**Finding the biaxial strain in the (0001) plane that gives MoN (P6_3mc) a target density**

To find the biaxial strain in the (0001) plane that brings the density of MoN (P6_3mc) to 9.13 g/cm³ (within 0.02 g/cm³), I ran a series of PBEsol calculations with Quantum ESPRESSO. Only the following settings are available for the runs: -1.5, -0.75, 0, +0.75 and +1.5 %.

The first run, at 0 %, gives 9.31 g/cm³. The value so far is too high. Since stretching a crystal usually lowers its density, the next setting to try is +1.5 %, and that gives 9.12 g/cm³. The result is within the tolerance around the target, which ends the search after two runs. For exactly 9.13 g/cm³, interpolation between the runs gives about +1.421 %.